We search 13 crystals of four elements for a minimum direct gap of 2.615 eV within 0.100 eV, running PBE in GPAW on one candidate after another.

For each candidate, the volume per atom is known from earlier calculations and appears in the following table.

```
candidate   structure  volume per atom (Å³)
HfTiNi2Sn2     Pmn2_1                18.309
HfAl2PbO6         R32                10.781
NaLaHf2O6       Fm-3m                14.040
Sr2ZrHfO6      P2_1/c                14.047
HfTiPb2O6        Imm2                13.776
Na4Zn4AsP3      P-43m                19.761
ZnCdPb6Se8       P2/m                27.935
Mg2TaAlO6      P4/mmm                11.472
Al2GaSb2P          Cm                26.661
Al2GaPN2           Cm                13.893
Zn5HgSe3S3       P3m1                22.912
KNbAg2S4        I-42m                26.021
SrPb2TeO6       Fm-3m                15.747
```

Earlier results show a trend within crystals of four elements. A larger volume per atom mostly comes with a smaller minimum direct gap, which points to the next candidate.

We start with KNbAg2S4, which gives 0.903 eV.

Too low. The next choice is HfTiNi2Sn2, with a smaller volume per atom of 18.309 Å³, and it returns 0.416 eV.

HfTiNi2Sn2 breaks the rule of thumb and moves the value away from the target. Other factors besides volume per atom clearly matter, so the search proceeds. To raise the value, we pick a crystal with a smaller volume per atom, HfAl2PbO6 at 10.781 Å³. It gives 3.111 eV.

A straight line through the last two results puts the target at a volume per atom of about 12.166 Å³. The closest remaining candidate is Mg2TaAlO6, at 11.472 Å³, and it gives 2.561 eV.

The result lies within the tolerance, so this is the crystal we look for, found after four runs.